The aim is to find the biaxial strain in the (110) plane giving ScAlN2 (P4/mmm) a density of 4.14 g/cm³, accurate to 0.01 g/cm³. Each run is a MACE-MPA-0 calculation in MACE 0.3.16. The runs are restricted to -1.6, -0.8, 0, +0.8 and +1.6 %. No other settings can be used.

We start at 0 %, which gives 4.05 g/cm³.

The value so far is too low. Since stretching a crystal usually lowers its density, the next run moves to −0.8 %, which gives 4.09 g/cm³.

A linear estimate from the last two runs gives about −1.80 %. The nearest setting we can use is −1.6 %, and it yields 4.14 g/cm³.

The result lies within the tolerance, which ends the search after three runs.